How to tune the lattice parameter a of Ni3Cu3Sn2 (R-3m) through the pressure

For Ni3Cu3Sn2 (R-3m), we want to find the pressure at which the lattice parameter a comes to 4.174 Å, within 0.006 Å. We answer this with calculations using MACE-MPA-0 in MACE. It helps to know from the start that runs are possible only at 0, 4, 8 and 16 GPa and at no setting in between.

To start, we run the calculation at 0 GPa. It gives 4.241 Å. Let us use what we know from physics. The current value is too high, and pressure usually shortens the lattice parameters. That points us toward 8 GPa, and the calculation gives 4.172 Å. This is within the tolerance, so we stop. In total the search needed two runs.